The target is a transverse speed of sound of 1.339 km/s, within 0.080 km/s. There are 14 crystals that contain platinum to choose from. Each is calculated in turn with PET-MAD-S 1.6 in UPET 0.3.1.

We start from known values of the volume per atom. Earlier calculations give them for all candidates, as listed below.

| candidate | volume per atom (Å³) |
|---|---|
| Al2Pt (antifluorite) | 17.24 |
| Sr2HgPt (R3m) | 36.44 |
| Ti2PdPtSi4 (Pm) | 14.88 |
| AuPt (P4/mmm) | 16.48 |
| AlCuAgPt (Pmmm) | 14.43 |
| PtP2 (Pa-3) | 15.69 |
| Nb3AgPtW3 (Pmmm) | 16.68 |
| PtIrMo6 (Pm-3) | 15.41 |
| ZrTiPt2Si4 (Pm) | 15.11 |
| Hf3PtS8 (R-3m) | 22.30 |
| Al3CuPt (P3m1) | 15.39 |
| YPt2 (cubic Laves) | 18.57 |
| PtIrMo6 (P-4m2) | 15.40 |
| Cs2PtH3F3 (Fmm2) | 19.57 |

Earlier results for crystals that contain platinum show a trend. Those with a larger volume per atom mostly have a lower transverse speed of sound. We use this to guide the choice. We start with AlCuAgPt, which gives 2.196 km/s. Since the value is too high, we move to a larger volume per atom. The candidate is Hf3PtS8 (22.30 Å³), which gives 2.108 km/s. The value exceeds the target. Sr2HgPt, whose volume per atom is larger at 36.44 Å³, is calculated next. It gives 1.330 km/s. The result is close enough to the target of 1.339 km/s. This crystal is the answer, found after three runs.